The aim here is to find the thickness of a film with (11-20) faces at which Al2AsP (R3m) has a band gap of 0.928 eV, within 0.020 eV, using revPBE calculations in VASP 6.6.1. The crystal structures were relaxed beforehand with PBEsol. No intermediate settings are available, as runs are limited to 5.9, 9.9, 13.8 and 17.8 Å.

The search begins with a run at 17.8 Å. The result is 1.017 eV.

The first run used a setting at the end of the available range, and its result was too high. Only settings on one side therefore remain, and the next to try is 13.8 Å, which gives 0.922 eV.

This meets the target of 0.928 eV within the tolerance, which concludes the search.